To find the strain along [111] under uniaxial stress that brings the transverse strain of SrGe2PbO6 (Fm-3m) to −0.26 % (within 0.03 %), I ran a series of HSE06 calculations in VASP. The only settings I can do runs at are -1.5, -0.75, +0.75 and +1.5 %.

First I tried −0.75 %. That gives 0.14 %. So far the value is too high. We know that a crystal that is stretched in one direction usually shrinks across it, so the next setting I tried was +0.75 %. It gave −0.13 %. The straight line through the last two results hits the target around +1.47 %. The closest setting is +1.5 %, and that gives −0.25 %. This is close enough to −0.26 %, so no further runs were needed.